# The lattice parameter c of MgZnAsF (P3m1) as a function of pressure

At what pressure does the lattice parameter c of MgZnAsF (P3m1) reach 4.55 Å within 0.01 Å? Runs with PBE+D3(BJ)-ATM in the unnamed code settle this. Calculations are available only at 0, 2, 4 and 6 GPa, so the answer must be chosen from these settings.

Starting at 2 GPa gives 4.52 Å. The value so far is too low. Since pressure usually shortens the lattice parameters, the next run uses 0 GPa, which gives 4.54 Å. This meets the target of 4.55 Å within the tolerance, and no further runs are needed.